### CaO (rock salt): finding the biaxial strain in the (111) plane that gives the wanted static permittivity

At which biaxial strain in the (111) plane does the static permittivity of CaO (rock salt) reach 16.9, within 0.1? I answered this with PBEsol calculations in the unnamed plane-wave code. I have -1.6, -0.8, 0, +0.8 and +1.6 % to choose from when setting up runs, and nothing in between.

I started at 0 %, which gives 15.7. Since the result is too low and I could not yet tell which way to move, I tried +1.6 %: 16.9. That is within the tolerance, so the search ends here.